Which of 8 crystals of space group P4/mmm has a Young's modulus of 48.3 GPa, within 8.0 GPa? The Young's modulus is calculated with r2SCAN in the unnamed plane-wave code, one candidate at a time. Each candidate has a volume per atom from earlier calculations. These are listed below.

```json
[
  {"candidate": "YCd4AsO4", "volume per atom (Å³)": 16.8},
  {"candidate": "Ta2SiC", "volume per atom (Å³)": 14.0},
  {"candidate": "Al2NiRu", "volume per atom (Å³)": 12.6},
  {"candidate": "Gd4BiSbN4", "volume per atom (Å³)": 21.7},
  {"candidate": "In4CoPd", "volume per atom (Å³)": 20.5},
  {"candidate": "Li5HfAs2N", "volume per atom (Å³)": 14.9},
  {"candidate": "TiTa3Ru2", "volume per atom (Å³)": 16.2},
  {"candidate": "FeNiPd2", "volume per atom (Å³)": 13.3}
]
```

Previous results on crystals of space group P4/mmm indicate that the Young's modulus is mostly lower when the volume per atom is larger. This trend directs the search.

First, Li5HfAs2N is calculated. Result: 122.3 GPa.

Since the value is above the target, the search moves to a larger volume per atom. YCd4AsO4, at 16.8 Å³, yields 101.4 GPa.

By a linear estimate, the target corresponds to a volume per atom of about 21.6 Å³. Among the remaining crystals, Gd4BiSbN4 at 21.7 Å³ is closest. It gives 49.3 GPa.

This matches 48.3 GPa within the tolerance. The search ends here.